Calculations with r2SCAN in the unnamed plane-wave code determine the thickness of a hydrogen-capped film with (10-10) faces at which SiC (wurtzite) has a band gap of 3.2 eV, to within 0.1 eV. Runs are available only at 5.4, 10.7, 16.1 and 21.4 Å.

First run, at 5.4 Å: 3.9 eV. Run one sat at the edge of the available settings and came out too high. With one side left to search, 16.1 Å is next. Result: 2.9 eV. The results at 5.4 Å and 16.1 Å enclose the target, so 10.7 Å, which lies between them, is tried next. Result: 3.1 eV. This is within tolerance. The search ends.